Determination of the isotropic strain that yields a prescribed band gap in KI (rock salt)

For KI (rock salt), the isotropic strain giving a band gap of 3.91 eV within 0.01 eV is searched for, using PBEsol as implemented in the unnamed code. The settings considered here are restricted to -3, -2.5, -2, -1.5, -1, -0.5, 0, +0.5, +1, +1.5, +2, +2.5 and +3 %.

The first run, at -1 %, yields 3.94 eV. Since the value is too high and the direction of change is not yet known, a second calculation is carried out at 0 %, yielding 3.87 eV. From a straight line through the two most recent results, the target is expected at about -0.57 %. The run is made at -0.5 %, the nearest available setting, and gives 3.91 eV. This lies within the tolerance, and the search was concluded after three runs.

A complete list of the runs, arranged chronologically, is given in the following table.

```
strain (%)  band gap (eV)
-1                   3.94
0                    3.87
-0.5                 3.91
```